Finding the strain along [0001] under uniaxial stress that gives BaInAuAs2 (P3m1) a chosen density

At which strain along [0001] under uniaxial stress does the density of BaInAuAs2 (P3m1) reach 7.261 g/cm³, within 0.010 g/cm³? We answer this with calculations using PBEsol in VASP. The runs are limited to -3, -1.5, 0, +1.5 and +3 %.

We start at 0 %. The result is 7.329 g/cm³. So far the result is too high. Since stretching a crystal usually lowers its density, we move to +1.5 %. The result is 7.257 g/cm³. This value is close enough to the target. No further runs are needed. Interpolation gives a finer answer. Exactly 7.261 g/cm³ would need about +1.42 %.